The target is an elastic constant C11 of 171 GPa, with a tolerance of 5 GPa. We compute candidates from 11 crystals that contain lutetium one after the other, using MACE-MPA-0 in MACE.

Before the search starts, we list the formation energy of each candidate from earlier calculations.

```json
[
  {"candidate": "CaLu2ZrCu4", "structure": "R-3m", "formation energy (eV/atom)": -0.16},
  {"candidate": "Lu2In3Co", "structure": "P6_3/mmc", "formation energy (eV/atom)": -0.23},
  {"candidate": "La5LuO9", "structure": "R3", "formation energy (eV/atom)": -3.60},
  {"candidate": "La2LuAlO6", "structure": "R3", "formation energy (eV/atom)": -3.42},
  {"candidate": "LuZnAlPd", "structure": "F-43m", "formation energy (eV/atom)": -0.63},
  {"candidate": "LuTaO4", "structure": "I4_1/amd", "formation energy (eV/atom)": -3.34},
  {"candidate": "Lu4CoNiPt2Sb4", "structure": "R3m", "formation energy (eV/atom)": -0.98},
  {"candidate": "LuY3Zr4Hf8", "structure": "P-6m2", "formation energy (eV/atom)": 0.08},
  {"candidate": "Lu2MgIn", "structure": "Heusler", "formation energy (eV/atom)": -0.27},
  {"candidate": "NaLu2CuO4", "structure": "I-4m2", "formation energy (eV/atom)": -2.71},
  {"candidate": "Lu2BiP", "structure": "R-3m", "formation energy (eV/atom)": -1.14}
]
```

Among crystals that contain lutetium, a higher formation energy has mostly gone together with a lower elastic constant C11 in earlier results, and the search makes use of this. The search opens with LuZnAlPd. Its elastic constant C11 is 120 GPa. This is too low, so we take a crystal with a lower formation energy next: NaLu2CuO4, whose formation energy is -2.71 eV/atom. It gives 171 GPa. The value meets the target of 171 GPa within the tolerance, so this crystal is the one we want.